## Search for the biaxial strain in the (010) plane that gives BaPb2As2O8 (P1) the wanted strain normal to the plane

For BaPb2As2O8 (P1), the biaxial strain in the (010) plane was sought at which the calculated strain normal to the plane equals 1.112 % within 0.200 %. All runs used PBEsol in VASP. At -2, -1, +1 and +2 %, and at no other setting, runs could be performed.

A value of -2.213 % is obtained in the first run, at +2 %.
It is known that a crystal that is stretched in a plane usually gets thinner across it. With the current value too low, -1 % is chosen next and yields 1.241 %.
With this value inside the tolerance, the search is complete.
Exactly 1.112 % would correspond to about -0.89 %, as interpolation between the runs shows.